### Finding the strain along [100] under uniaxial stress that gives Al3CoCuRu (Amm2) a set maximum atomic spin moment

For Al3CoCuRu (Amm2), we search for the strain along [100] under uniaxial stress that brings the maximum atomic spin moment to 0.29 μB. A result within 0.01 μB counts as a match. The method is PBE, and the program is Quantum ESPRESSO. Only the following settings are possible for the runs: -2.4, -1.2, 0, +1.2 and +2.4 %.

At 0 %, the first run gives 0.44 μB.

This is above the target. We cannot yet tell which way to move. A second run at -2.4 % gives 0.28 μB.

So the target of 0.29 μB is met within the tolerance. It took two runs.

An interpolation between the runs puts the exact value of 0.29 μB at about -2.25 %.